The strain along [1-100] under uniaxial stress giving SiGe3O8 (R-3) a uniaxial stress of -3.1 GPa (within 0.5 GPa) is sought. Each run uses rigid-ion Morse in LAMMPS. Runs are available only at -1.6, -0.8, +0.8 and +1.6 %.

At +0.8 %: 2.4 GPa.

The result is too high, and more stretching needs more tensile stress. That points to -0.8 %, which was run next and gives -2.8 GPa. That meets the tolerance. No further runs needed.